Goal: find among 8 crystals of two elements one with a longitudinal speed of sound of 4.9 km/s within 0.1 km/s. Candidates are calculated one after another using PBE in CP2K.

The table lists the mean atomic mass of all candidates, known beforehand.

```
candidate  structure  mean atomic mass (u)
TaGe       rock salt                 126.8
SiGe2         Pmn2_1                  57.8
Mg7Nb          Fm-3m                  32.9
PtAs2           Pa-3                 115.0
Ta3W          P4/mmm                 181.7
AuPt          P4/mmm                 196.0
ZnS        rock salt                  48.7
LaS        rock salt                  85.5
```

Guide for this search: among crystals of two elements, those with a higher mean atomic mass mostly have a lower longitudinal speed of sound. This comes from earlier results.

Candidate 1 is Ta3W. The calculated longitudinal speed of sound is 4.3 km/s. That is too low. Next comes a crystal with a lower mean atomic mass: TaGe, at 126.8 u. It gives 4.5 km/s. Too low. So the next pick has a lower mean atomic mass. PtAs2, with 115.0 u, gives 4.9 km/s. The target was 4.9 km/s. This crystal meets it. No further candidates are needed.